The task is to find, among 10 elemental crystals, one with a phonon-limited resistivity at 300 K of 13 μΩ cm, give or take 2 μΩ cm. Each candidate is calculated in turn with PBEsol in ABINIT. The following table shows the Drude plasma energy of each candidate. These values come from earlier calculations.

| candidate | Drude plasma energy (eV) |
|---|---|
| Al (fcc) | 12.454 |
| Re (fcc) | 9.658 |
| Zr (hcp) | 4.143 |
| Hf (hcp) | 4.248 |
| Sc (hcp) | 3.944 |
| W (bcc) | 7.795 |
| Ti (hcp) | 3.927 |
| Cu (fcc) | 9.034 |
| K (bcc) | 4.232 |
| Au (fcc) | 8.934 |

Past calculations on elemental crystals point to a trend. A higher Drude plasma energy mostly comes with a lower phonon-limited resistivity at 300 K. This guides the choice of candidates.

The first calculation is for Sc. It yields 40 μΩ cm.

The result is too high. The next pick is W, with a higher Drude plasma energy of 7.795 eV. It returns 5 μΩ cm.

This is below the target. A candidate with a lower Drude plasma energy should help, and Hf has one, at 4.248 eV. Its result is 30 μΩ cm.

The search ends here without a match. Judging by the results so far and the rule that guided the search, the wanted crystal should have a Drude plasma energy between 4.248 eV and 7.795 eV. None of the untried candidates falls in that range. The closest result came from W, with 5 μΩ cm.